**Finding a crystal with a chosen Young's modulus among crystals of space group Pm**

Which of 10 crystals of space group Pm has a Young's modulus of 19 GPa, within 4 GPa? The Young's modulus is calculated with SevenNet-0 in SevenNet, one candidate at a time. From earlier calculations we already know the mean nearest-neighbour distance of every candidate. These values are collected in the following table.

```
candidate       mean nearest-neighbour distance (Å)
NiPt3Si3Ge                                   2.4270
Nb3Al5Co4                                    2.5896
Ba2Ca2LiMg3Zn4                               3.0584
HfCo2NiSi4                                   2.3652
ZrHf2TiSi4                                   2.5655
Hf2GeN4                                      1.9591
ZrTiTaNiSi4                                  2.4143
Cu5PdSn2                                     2.6634
Al3GaIn4N8                                   1.9909
Lu3InO6                                      2.1524
```

We can be guided by a trend seen before in crystals of space group Pm: those with a larger mean nearest-neighbour distance mostly have a lower Young's modulus.

A calculation for ZrHf2TiSi4 comes first and yields 162 GPa. This is too high, so we turn to a crystal with a larger mean nearest-neighbour distance: Cu5PdSn2, with 2.6634 Å. It gives 56 GPa. The result is above the target. The next candidate should have a larger mean nearest-neighbour distance, so we take Ba2Ca2LiMg3Zn4 (3.0584 Å) and obtain 21 GPa. That matches the target of 19 GPa, and the search is complete.